Among 14 crystals of three elements, which one has a density of 11.46 g/cm³? The tolerance is 0.30 g/cm³. Candidates are calculated one after another with MACE-MPA-0 in MACE. For every candidate, the mean atomic mass is known in advance. It is listed below.

```
candidate          mean atomic mass (u)
Al6Ni5Pd (C2/m)                      47
Ti2N2O (Cc)                          28
MgAgP (Pnma)                         54
Ni5Si3Ge2 (C2/m)                     52
Zn3SnTe4 (P4/mmm)                   103
HfSi7C8 (P3m1)                       29
ZrTiS4 (Pmmn)                        45
MgTiS3 (P1)                          34
HfNbN2 (Pmmn)                        75
YCo3Ir2 (P6/mmm)                    108
Cu3Au5Sn8 (C2/m)                    133
Cr2AlB2 (Cmmm)                       31
LiY2Si2 (P4/mbm)                     48
SiC2N4 (Cc)                          15
```

Among crystals of three elements, a higher mean atomic mass mostly goes with a higher density. The search uses this rule to choose the next candidate.

The calculation for SiC2N4 comes first. It yields 3.35 g/cm³.

The result falls short of the target. So we choose YCo3Ir2, whose mean atomic mass is higher at 108 u. Its result is 11.64 g/cm³.

This crystal meets the requirement. The search ends after two runs.